At which biaxial strain in the (001) plane does the strain normal to the plane of LaAu (Cmcm) equal 1.154 %, within 0.100 %? The question is answered by r2SCAN calculations in the unnamed plane-wave code. The setting can take only the values -1, -0.5, +0.5 and +1 %, and no others are available for calculation.

At +1 %, the first run yields −1.180 %. At this stage the result was too low. It is known that a crystal that is stretched in a plane usually gets thinner across it. Accordingly, the search moved to +0.5 %, where the calculated value was −0.580 %. A straight line through the last two runs reaches the target at about −0.95 %. The nearest available setting, −1 %, gives 1.206 %. This result lies within the tolerance, and the search ended.